The question is which strain along [001] under uniaxial stress brings the volume per atom of Si5GeN8 (Pm) to 11.53 Å³, within 0.01 Å³. Calculations with GFN1-xTB in tblite answer it. The set of possible settings is limited to -2.25, -1.5, -0.75 and 0 %.

The first run, at 0 %, gives 11.56 Å³.

So far the result is too high. Since stretching a crystal usually gives it more volume, the next setting is −0.75 %. It gave 11.53 Å³. This matches the target within the tolerance. The search ends here.